### A crystal with the wanted longitudinal speed of sound among crystals of three elements

Goal: find which of 8 crystals of three elements has a longitudinal speed of sound of 7.847 km/s, within 0.200 km/s. We calculate the longitudinal speed of sound one candidate at a time with PET-OMat-S in UPET. The mean atomic mass is already known for every candidate:

| candidate | structure | mean atomic mass (u) |
|---|---|---|
| Fe3Ni5Pt2 | C2/m | 85.12 |
| NaSbTe2 | R-3m | 99.99 |
| Si2Ge3Sn | I-4m2 | 65.46 |
| Pb4Te3Se | P4/mmm | 161.32 |
| Fe3GeN | Cmcm | 50.83 |
| Ti3NbN4 | P4/mmm | 36.57 |
| Ti2Ta3C5 | C2/m | 69.86 |
| TiNb2Si6 | C222 | 44.69 |

The choice follows a trend from earlier results: in crystals of three elements, the mean atomic mass and longitudinal speed of sound mostly move in opposite directions, so a higher mean atomic mass points to a lower longitudinal speed of sound. We start with Ti2Ta3C5 and get 7.046 km/s. That is too low, so we move to a crystal with a lower mean atomic mass: Fe3GeN, at 50.83 u. It gives 5.187 km/s. The value for Fe3GeN drifts away from the target. The mean atomic mass guides the search only in part, and we proceed. We need a higher value and turn to Ti3NbN4, with a lower mean atomic mass of 36.57 u. It returns 8.730 km/s. A straight line through the last two results puts the target at a mean atomic mass of about 40.12 u. Of the candidates left, TiNb2Si6 comes nearest (44.69 u) and gives 7.912 km/s. This is the crystal we want, and the search ends.